Calculations with Quantum ESPRESSO 7.5, using vdW-DF3-opt1, are employed to determine the strain along [001] under uniaxial stress at which the mean nearest-neighbour distance of Nb2O5 (C2/m) equals 1.858 Å to within 0.001 Å. Calculations are, however, available only at -1.2, 0, +1.2 and +2.4 %, so the answer must be drawn from these settings alone.

At 0 %, the calculation yields 1.866 Å. To learn how the value responds, a second calculation is carried out at +2.4 %, the first having come out too high. It yields 1.858 Å. The target of 1.858 Å is thereby met to within the tolerance, and the search stops here.